We look for the pressure that gives Cu3SeO2 (P-6m2) a lattice parameter c of 15.313 Å, within 0.010 Å. Each run is a PBEsol calculation in VASP. Runs were possible at a fixed set of settings only. These were 0, 2.5, 5 and 7.5 GPa.

At 0 GPa, the calculation gives 15.391 Å. It is known that pressure usually shortens the lattice parameters. With the value too high, the search turns to 2.5 GPa. The result there is 15.307 Å. That meets the target of 15.313 Å, so the search is over. To hit 15.313 Å exactly, the setting would be roughly 2.32 GPa, judging by interpolation between the runs.